Which of 11 crystals that contain iron has a net spin moment per atom of 0.89 μB, within 0.06 μB? To find out, the net spin moment per atom was calculated for one candidate after another with PBE in VASP 6.6.1. The following table shows the volume per atom of each candidate, which was obtained in earlier calculations.

```
candidate,structure,volume per atom (Å³)
Nb2FeGe4,Cmcm,16.2
SrFe2Sn9,P6/mmm,26.2
Fe2Hg3Sn2,Pnma,22.9
Fe4RuB2P,I4/mcm,10.0
FeNi9,P-6m2,11.0
EuFe2AsP,I4mm,16.1
LaGa4Fe9C,I4/mcm,13.5
Fe2BiP,P-6m2,15.7
Ta3Fe,Fm-3m,16.2
FeCo,Amm2,11.4
Fe4NiPd2Pt,C2/m,13.3
```

The choice of candidates was guided by earlier results for crystals that contain iron, in which a larger volume per atom is mostly accompanied by a smaller net spin moment per atom.

1. First, Ta3Fe was calculated, and the result is 0.08 μB.
2. The result falls short of the target, so FeNi9 was chosen for its smaller volume per atom (11.0 Å³). It gives 0.81 μB.
3. A linear estimate based on the last two results suggests a volume per atom of about 10.4 Å³. Of the remaining crystals, Fe4RuB2P (10.0 Å³) lies nearest to this, and its result is 0.91 μB.

The result is within the tolerance of the target, which means this is the crystal being looked for. The search took three runs.